Question: at which strain along [1-100] under uniaxial stress does the density of GaSe (P-6m2) reach 5.02 g/cm³, within 0.01 g/cm³? Calculations with rev-vdW-DF2 in VASP answer it. Runs are available only at -3.6, -2.4, -1.2 and 0 %.

At 0 %, the first run gives 4.95 g/cm³. Current value: too low. It is known that stretching a crystal usually lowers its density. That points to -1.2 %, which gives 4.99 g/cm³.

By a straight line through the last two results, the target lies near -2.1 %. So the next run is at -2.4 %. It gives 5.02 g/cm³. That is close enough to 5.02 g/cm³. Search done after three runs.